**Finding the biaxial strain in the (001) plane that gives FeNi2Mo (Pmmm) a chosen mean nearest-neighbour distance**

Using PBEsol in VASP, we search for the biaxial strain in the (001) plane at which the mean nearest-neighbour distance of FeNi2Mo (Pmmm) comes to 2.442 Å, allowing a deviation of 0.002 Å. The setting must come from the list 0, +1, +2 and +3 %, as these are the only values at which a run is possible.

We start the search at 0 %, which gives 2.465 Å.

An extreme setting starts the search, and its result exceeds the target. This leaves candidates on one side only. Among them, +1 % comes next and gives 2.454 Å.

From a linear estimate through the last two points, the target lies at about +2.1 %. At +2 %, the closest available setting, the calculation gives 2.443 Å.

This lies within the tolerance, and the search ends after three runs.

The runs discussed so far are summarised in the following table, in chronological order.

| strain (%) | mean nearest-neighbour distance (Å) |
|---|---|
| 0 | 2.465 |
| 1 | 2.454 |
| 2 | 2.443 |